The aim of this part was to find the shear strain between [110] and [001] at which the mean nearest-neighbour distance of AlAs (zinc blende) reached 2.450 Å, within 0.001 Å. To answer this, calculations were run with PBEsol in VASP 6.6.1. We were able to run the calculations at 0, +2.25, +4.5 and +6.75 % and at no other settings.

I started at +4.5 %, which gave 2.441 Å.

The value was below the target. Since one run could not show the direction, a second run was made at +2.25 %, which gave 2.450 Å.

Since this lay within the tolerance, no further runs were needed, and two runs had been made in total.